Calculations with PBE in Quantum ESPRESSO 7.5 were run on one candidate at a time to find which of 13 films with (010) faces had an ionisation energy of 7.600 eV, within 0.100 eV.

The following values of mean nearest-neighbour distance, one per candidate, came from earlier calculations.

| candidate | crystal structure | film | mean nearest-neighbour distance (Å) |
|---|---|---|---|
| HfTiSe4(010) | P2_1/m | 7.7 Å | 2.4713 |
| YNbO4(010) | Imm2 | 13.2 Å | 1.9443 |
| Sc2Se3(010) | Pnma | 5.7 Å | 2.6149 |
| ZrTiPb2O6(010) | Amm2 | 8.0 Å | 2.0236 |
| Zn3Te2S(010) | Cm | 6.3 Å | 2.4437 |
| SiGeO4(010) | Pc | 21.4 Å | 1.6611 |
| GaInN2(010) | Pmc2_1 | 11.8 Å | 2.0007 |
| ScAl3N4(010) | Cm | 8.1 Å | 1.8798 |
| HfO2(010) | Pca2_1 | 5.0 Å | 1.9980 |
| TaVO5(010) | P2_1/m | 3.7 Å | 1.7646 |
| HfGeO4(010) | Cmmm | 10.0 Å | 1.9589 |
| Lu2Sc3N5(010) | Immm | 6.9 Å | 2.2363 |
| Al2GaInP4(010) | Cm | 4.0 Å | 2.3337 |

The choice was guided by earlier results for films with (010) faces: in most of them, a larger mean nearest-neighbour distance came with a lower ionisation energy.

The first calculation, for Lu2Sc3N5(010), gave 3.382 eV.

Since the last result fell short of the target, SiGeO4(010) was tried next, as its mean nearest-neighbour distance of 1.6611 Å was smaller. It gave 8.002 eV.

A straight line through the last two results put the target at a mean nearest-neighbour distance of about 1.7111 Å. Of the remaining candidates, TaVO5(010) came nearest, with 1.7646 Å, and it gave 6.941 eV.

Outcome of the search: no match. Following the results and the rule used to choose candidates, the mean nearest-neighbour distance of the wanted crystal was expected to lie between 1.6611 Å and 1.7646 Å. No untried candidate was in that window. The closest value, 8.002 eV, came from SiGeO4(010).